Here the density of Nb3W (P4/mmm) should come out at 10.845 g/cm³, within 0.008 g/cm³. The unknown is the biaxial strain in the (100) plane. We search for it with revPBE runs in SIESTA 5.4.2. Only a fixed set of settings is allowed: -0.8, 0, +0.8 and +1.6 %.

A first calculation at 0 % gives 10.790 g/cm³.
So far the value is too low. Since stretching a crystal usually lowers its density, the search moves to -0.8 %. The result is 10.847 g/cm³.
This is within the tolerance, so the search ends.